Dependence of the shortest interatomic distance of BeSe (zinc blende) on pressure

The pressure is varied until the calculated shortest interatomic distance of BeSe (zinc blende) comes within 0.02 Å of 1.93 Å. All runs use PBE in the unnamed plane-wave code. The setting can take only the values -2, -1, 0, 7, 15, 30, 50, 75 and 100 GPa, and no others are available for calculation.

The first run, at 0 GPa, gives 2.24 Å. At this stage the result was too high. It is known that pressure usually brings the atoms closer together. Accordingly, the search moved to 30 GPa, where the calculated value was 2.06 Å. A linear estimate from the last two runs places the target near 51.7 GPa. The closest available setting is 50 GPa, which gives 2.00 Å. Drawing a straight line through the two latest results gives about 73.3 GPa for the target. The run is made at 75 GPa, the nearest available setting, and yields 1.94 Å. As this is within the tolerance of the target value, no further runs were made. The search required four runs.